## Target mean nearest-neighbour distance of Cd4TeSe3 (Cm): scan over biaxial strain in the (100) plane

This search looked for the biaxial strain in the (100) plane at which Cd4TeSe3 (Cm) had a mean nearest-neighbour distance of 2.671 Å, within 0.002 Å. All runs used vdW-DF-cx in SIESTA. Runs could be carried out only at -1.2, 0, +1.2 and +2.4 %.

We started at 0 %, which gave 2.660 Å. So far the value had been too low. It is established that stretching a crystal usually moves its atoms apart, so +2.4 % was chosen for the next run, and it gave 2.679 Å.

Drawing a straight line through the last two results gave about +1.4 % for the target. The run at +1.2 %, the nearest possible setting, gave 2.670 Å. That result was close enough to 2.671 Å, so the search stopped after three runs.